# Exercise: the maximum zone-centre phonon frequency without LO shift of B2PN (P-4m2) as a function of the biaxial strain in the (001) plane

Using Quantum ESPRESSO and PBEsol, we search for the biaxial strain in the (001) plane at which B2PN (P-4m2) reaches a maximum zone-centre phonon frequency without LO shift of 936.8 cm⁻¹ within 1.0 cm⁻¹. Calculations are available only at the following settings: -2.4, -1.6, -0.8 and 0 %.

To start, we try 0 %, which gives 910.4 cm⁻¹. Since the opening run sat at an end of the available settings and fell short of the target, the search can move in one direction only. The next candidate is −0.8 %, which yields 919.2 cm⁻¹. Drawing a straight line through the last two points gives an estimate of about −2.40 %. We run the nearest setting, −2.4 %, and get 936.9 cm⁻¹. With this result inside the tolerance, the search ends after three runs.